Pressure and the mean nearest-neighbour distance of CsNb2TlO7 (P4/mmm)

For CsNb2TlO7 (P4/mmm), the question is which pressure gives a mean nearest-neighbour distance of 2.0980 Å within 0.0020 Å. Each run is a PBEsol calculation in VASP. The entries for this crystal cover 0, 2, 4 and 8 GPa and no other settings.

The search begins at 0 GPa with a result of 2.1106 Å.

So far the value is too high. It is known that pressure usually brings the atoms closer together. Accordingly 4 GPa is tried next and yields 2.0890 Å.

By linear estimate from the last two runs, the target lies near 2.3 GPa. The run at 2 GPa, the closest setting available, gives 2.0989 Å.

With this run the target of 2.0980 Å is reached within the tolerance, after three runs in all.